ZnS (wurtzite): finding the pressure that gives the wanted lattice parameter a

Target: a lattice parameter a of 3.707 Å for ZnS (wurtzite), within 0.007 Å. To get there, the pressure is changed and each run is calculated in VASP with PBEsol. Calculations are limited to 0, 2.5, 5 and 10 GPa.

The first setting tried is 0 GPa, which gives 3.783 Å. Pressure usually shortens the lattice parameters. With the value too high, that points to 2.5 GPa as the next setting. Result: 3.745 Å.

On a linear estimate the target lies at about 5.0 GPa. The closest setting that can be run is 5 GPa: 3.711 Å. Target reached, and the search ends after three runs.